Finding the strain along [001] under uniaxial stress at which GaSbPN (Pm) reaches a target volume per atom

Calculations with MACE-MPA-0 in MACE 0.3.16 are used to find the strain along [001] under uniaxial stress at which the volume per atom of GaSbPN (Pm) equals 19.019 Å³ within 0.009 Å³. Only the settings -0.75, 0, +0.75 and +1.5 % are available for calculation, and no values in between can be run.

The search begins at -0.75 %, with a result of 18.844 Å³. It is known that stretching a crystal usually gives it more volume. Because the current value is too low, the next run used +0.75 % and obtained 18.953 Å³. A straight line through the last two runs reaches the target at about +1.66 %. The nearest available setting, +1.5 %, gives 19.015 Å³. At +1.5 %, the value of 19.015 Å³ meets the target of 19.019 Å³, after three runs in all.